Lattice parameter a of CdSn3S4 (Pm-3m) as a function of share of Sn replaced by Pb

For CdSn3S4 (Pm-3m), the lattice parameter a depends on the share of Sn replaced by Pb. This search finds the share of Sn replaced by Pb that gives a lattice parameter a of 5.7292 Å, within 0.0090 Å. The calculations are done with PBEsol in VASP. Runs are possible only at the following settings: 0, 33.3, 66.7 and 100 %.

The starting setting is 66.7 %. The calculated value there is 5.7503 Å. Since the value is too high, the setting has to change. Which way to change it is unknown after one run. The run at 33.3 % gives 5.7062 Å. The target of 5.7292 Å lies between the results for 33.3 % and 66.7 %. These two settings are neighbours in the available range. Neither result is within the tolerance. The closest is 66.7 %, with 5.7503 Å. A straight line between the two results reaches the target at about 51 %.